This section asks which biaxial strain in the (0001) plane gives GaAlP2 (P3m1) a volume per atom of 21.19 Å³, within 0.07 Å³. Each run is a GFN1-xTB calculation in tblite. The calculations are limited to a fixed set of settings, namely -2, -1, 0, +1 and +2 %.

A first calculation at 0 % yields 21.92 Å³. It is well established that stretching a crystal usually gives it more volume. With the current value too high, the sensible next choice is -2 %, and it yields 21.24 Å³. Since this lies within the tolerance, no further runs are needed.